Which of 13 crystals that contain cadmium has an effective electron mass of 0.56 mₑ, within 0.02 mₑ? To answer this, candidates are calculated one after another with PW91 in GPAW 26.7.0. The crystal structures had been relaxed with PBE before these calculations. For each candidate, the band gap was already available from earlier calculations:

| candidate | structure | band gap (eV) |
|---|---|---|
| Mg3CdHg2Te6 | Pm | 0.5 |
| Cd8TeSe7 | P3m1 | 0.4 |
| CdCO3 | R-3c | 2.6 |
| CdPbS2 | P3m1 | 1.2 |
| ZnBe2Cd4HgSe8 | Cm | 0.6 |
| MgCdPb2O4 | Pm | 2.0 |
| Zn2CdHgTe4 | Cm | 0.3 |
| ZnCd3Se4 | Cm | 0.6 |
| Li2CdSiTe4 | I-4 | 1.7 |
| Mg3Zn4CdO8 | Pm | 1.3 |
| Cd2TeS | Cm | 0.4 |
| MgCdSn2O6 | R3 | 1.6 |
| Al6Cd4SO12 | I-43m | 2.7 |

The next candidate was chosen using a trend from earlier results for crystals that contain cadmium: a larger band gap mostly goes with a larger effective electron mass.

1. For the first candidate, ZnCd3Se4, the result is 0.06 mₑ.
2. Since the value is too low, the next candidate is CdCO3, with a larger band gap of 2.6 eV. Its result is 0.57 mₑ.

This crystal meets the target within the tolerance, which ended the search after two runs.